**The band gap of WMoO6 (Amm2) as a function of strain along [010] under uniaxial stress**

The aim here is to find the strain along [010] under uniaxial stress at which the band gap of WMoO6 (Amm2) reaches 1.42 eV, within 0.01 eV. The calculations use PBE in VASP. The settings available for the runs were -1.5, 0, +1.5 and +3 %, and no others.

We start at +3 %, which gives 1.61 eV. With the first run at an extreme setting and its value too high, every remaining setting lies on one side of it. Of these, we take +1.5 % next, and it gives 1.50 eV.

Drawing a straight line through the last two results, we expect the target at about +0.4 %. The nearest setting we can use is 0 %. It gives 1.42 eV. The result is within the tolerance, so the search is complete after three runs in total.